Goal for WMo2Se2S4 (Cm): find the strain along [010] under uniaxial stress at which its minimum direct gap reaches 1.940 eV, within 0.009 eV. We calculate this with GFN1-xTB in tblite. Before these calculations, all structures had been relaxed with PBE+D3(BJ). The available settings are limited to -1.5, -0.75, 0, +0.75 and +1.5 %, and the answer must be sought among these.

Starting point 0 %, result 1.904 eV. That is too low, and one run doesn't show which way to go, so we tried -0.75 % next. It gives 1.945 eV.

Close enough to 1.940 eV, so we're done. By interpolation between runs, 1.940 eV exactly would sit at about -0.659 %.